**Tuning NbVO4 (Cmmm) to a wanted mean nearest-neighbour distance by varying the strain along [100] under uniaxial stress**

We want the strain along [100] under uniaxial stress at which NbVO4 (Cmmm) has a mean nearest-neighbour distance of 1.9764 Å, give or take 0.0002 Å. The runs below use PBEsol in VASP. Only the following settings are available for the runs: -1.2, 0, +1.2 and +2.4 %.

I started at 0 %, which gives 1.9715 Å. At this point the result is too low. The physics helps here: stretching a crystal usually moves its atoms apart. So +2.4 % is the sensible next step, and it returns 1.9768 Å. The target now lies between the results at 0 % and +2.4 %, so the next run is at +1.2 %, in between. It gives 1.9758 Å. This is a case where the available settings are simply too coarse. The results for the neighbours +1.2 % and +2.4 % bracket 1.9764 Å, but neither is within tolerance. The nearest is +2.4 %, at 1.9768 Å. A straight-line interpolation between the two suggests about +1.9 %.